This example searches 11 crystals of the ReO3 type for a lattice parameter a of 4.690 Å, within 0.060 Å. Using VASP 6.6.1 with PBE, we calculate the candidates one by one.

Each candidate's mean atomic mass is known in advance. The values are as follows.

| candidate | mean atomic mass (u) |
|---|---|
| TiSe3 | 71.2 |
| Hf3Te | 165.8 |
| ScF3 | 25.5 |
| NiBr3 | 74.6 |
| MoP3 | 47.2 |
| SbS3 | 54.5 |
| Si3As | 39.8 |
| GaO3 | 29.4 |
| SiO3 | 19.0 |
| Li3Dy | 45.8 |
| TaC3 | 54.2 |

The choice is guided by earlier results for crystals of the ReO3 type. In these, a higher mean atomic mass mostly comes with a larger lattice parameter a. The search starts with ScF3, which gives 4.070 Å. That is too low, so the next candidate should have a higher mean atomic mass: TiSe3, at 71.2 u. It gives 4.976 Å. A linear estimate from the two most recent results suggests a mean atomic mass of roughly 56.8 u. The closest candidate left is SbS3, at 54.5 u, which yields 5.067 Å. SbS3 does not behave as the rule of thumb predicts, since its result moved away from the target. So other factors besides the mean atomic mass play a part, and the search continues. A crystal with a lower mean atomic mass was required, since the result was too high. For GaO3, with 29.4 u, the calculation yielded 3.867 Å. Joining the last two results with a straight line points to a mean atomic mass near 46.6 u. The closest remaining candidate is MoP3, at 47.2 u, which yields 4.697 Å. With this result the search ends: this crystal is the one that was looked for.